We search for the pressure that brings the density of Al2Ga (I4/mmm) to 4.240 g/cm³, within 0.030 g/cm³, using PBEsol calculations in VASP. Calculations are available only at 0, 2.5, 5 and 7.5 GPa.

At 0 GPa, the first run yields 4.158 g/cm³. The current value is too low, and pressure raises the density. The search therefore moves to 5 GPa, which yields 4.415 g/cm³.

A linear estimate from the last two runs gives about 1.6 GPa. The closest setting available is 2.5 GPa, which yields 4.292 g/cm³. No available setting reaches the target of 4.240 g/cm³ within tolerance. The results for the neighbouring settings 0 GPa and 2.5 GPa bracket it, but neither is close enough. The closest is 2.5 GPa, with 4.292 g/cm³, and a straight line between the two results reaches the target at about 1.5 GPa.